Search over pressure for a target mean nearest-neighbour distance of KLiSe (P4/nmm)

For KLiSe (P4/nmm), the pressure is varied until the mean nearest-neighbour distance comes to 2.8153 Å, within 0.0060 Å. The calculations use PBEsol in GPAW 26.7.0. The available settings are 0, 1.5, 3 and 4.5 GPa, and runs at any other setting are not possible.

A first calculation at 0 GPa yields 2.8551 Å. The result so far is too high, and pressure usually brings the atoms closer together. This points to 1.5 GPa. Result: 2.8142 Å. This matches the target within tolerance. Two runs in total. An interpolation between the runs gives about 1.46 GPa for exactly 2.8153 Å.